## Finding the pressure that gives WMo (R-3m) a chosen lattice parameter c

The goal here is to find the pressure at which WMo (R-3m) has a lattice parameter c of 12.48 Å, within 0.01 Å. We answer this with PBEsol, using VASP 6.6.1. The set of allowed settings is limited to 0, 3, 6 and 12 GPa.

As a starting point, we take 0 GPa. The result is 12.51 Å. We know that pressure usually shortens the lattice parameters. With the current value too high, this points to 6 GPa as the next setting, which gives 12.45 Å. Following a straight line through the last two points, the target should lie near 3.0 GPa. So the next run is at 3 GPa, the closest setting, and gives 12.48 Å. This meets the tolerance, and the search finishes.